Tuning the volume per atom of Ti2AlC (P6_3/mmc) by strain along [0001] under uniaxial stress

Which strain along [0001] under uniaxial stress gives Ti2AlC (P6_3/mmc) a volume per atom of 14.086 Å³? The tolerance is 0.020 Å³. Runs with SevenNet-l3i5 in SevenNet 0.13.0 settle this. Runs are available only at the following settings: -2, -1, 0, +1 and +2 %.

The search starts at 0 %. The value there is 13.991 Å³.

The result up to now is too low. The relevant fact is that stretching a crystal usually gives it more volume. This points toward +1 %. At +1 % the value is 14.073 Å³. The tolerance is met. The search is complete after two runs.